Crystals of space group Pm screened for a wanted transverse speed of sound

This section identifies which of 10 crystals of space group Pm has a transverse speed of sound of 5.459 km/s, within 0.100 km/s. We calculated candidates one by one with PET-OMat-S in UPET.

The table lists the mean atomic mass of each candidate, which was already known.

| candidate | mean atomic mass (u) |
|---|---|
| Ni3Au3Sn2 | 125.55 |
| Nb3VB4 | 46.61 |
| Hf2NiPtSi4 | 90.39 |
| Zr2TiPtSi4 | 67.22 |
| NiPtIr2Si4 | 93.82 |
| Y3Sc4GaN8 | 39.27 |
| Zr3Hf4IrSi8 | 87.78 |
| Al4PN3 | 22.62 |
| AlGaIn4Sb6 | 107.21 |
| Si7Pb | 50.47 |

For crystals of space group Pm, earlier results show that the transverse speed of sound is mostly lower where the mean atomic mass is higher. The search made use of this.

The first calculation, for Si7Pb, gives 3.487 km/s.

The value is too low. The next candidate, Al4PN3, has a lower mean atomic mass of 22.62 u and gives 5.415 km/s.

The result is within the tolerance, so the search ends with this crystal after two runs.